## Screening crystals that contain sulfur for a target formation energy

For 10 crystals that contain sulfur I look for a formation energy of -0.516 eV/atom, allowing 0.040 eV/atom. The formation energy is calculated in UPET 0.3.1 with PET-OMAD-S, one candidate after another.

The mean atomic mass of each candidate is already known and is listed below.

| candidate | structure | mean atomic mass (u) |
|---|---|---|
| ZnS | zinc blende | 48.7 |
| CdPbTeS | R3m | 119.8 |
| Ge8Te7S | Pmmm | 94.1 |
| Zn4SeS3 | P-43m | 54.6 |
| SnPb2SeS2 | P3m1 | 112.7 |
| Zn4TeSe2S | P3m1 | 72.4 |
| Mg2ZnCd3Se5S | P3m1 | 73.2 |
| K4Li4Te3S | I4mm | 49.9 |
| LaS | rock salt | 85.5 |
| Hg2SeS | P3m1 | 128.1 |

Earlier results for crystals that contain sulfur show that those with a higher mean atomic mass mostly have a higher formation energy, and I use this to guide the choice.

ZnS comes first and gives -0.829 eV/atom. To bring the value up I take Zn4TeSe2S, whose mean atomic mass of 72.4 u is higher. It yields -0.604 eV/atom. From the last two results, a straight line points to a mean atomic mass of about 81.7 u. I take LaS, whose mean atomic mass of 85.5 u is the closest remaining, and get -2.065 eV/atom. This goes against the rule: LaS lies further from the target than before. So mean atomic mass alone does not settle the matter, and I continue. Since the result lies below the target, I choose a candidate with a higher mean atomic mass. It is CdPbTeS (119.8 u), and the result is -0.402 eV/atom. A straight line through the last two results puts the target at a mean atomic mass of about 117.4 u. Of the candidates left, SnPb2SeS2 comes nearest with 112.7 u, and it gives -0.513 eV/atom. With this result the crystal matches the target, and I stop.